The task is to find a crystal with a Debye temperature of 240 K, within 20 K, among 11 crystals of three elements. Each candidate is calculated separately with PET-MAD-S 1.6+D3(BJ) in UPET 0.3.1.

The volume per atom of each candidate has been calculated before. The table that follows reports these results.

```
candidate,structure,volume per atom (Å³)
GaInSb2,P3m1,31.428
CdSiAs2,I-42d,23.565
Al3As2P,P3m1,21.780
HfTiS4,I-4,26.195
Al2AsP,R3m,21.380
Cd2TeSe,Pmn2_1,31.337
NaLi2F3,Immm,9.342
CsSnI3,cubic perovskite,46.996
Sb2Te2Se,Cm,31.086
MgGeN2,R-3m,9.231
Ca4CI4,I4/mmm,28.829
```

Among crystals of three elements, a larger volume per atom has in earlier results mostly gone together with a lower Debye temperature. The search draws on this tendency.

The first candidate is Al3As2P. Its Debye temperature comes out as 422 K. Since the value is too high, the next candidate should have a larger volume per atom. For Sb2Te2Se (31.086 Å³), the result is 177 K. A straight line through the last two results puts the target at a volume per atom of about 28.693 Å³. Among the remaining candidates, Ca4CI4 comes nearest with 28.829 Å³, and it gives 247 K. This lies within the tolerance. This crystal is the one that was sought.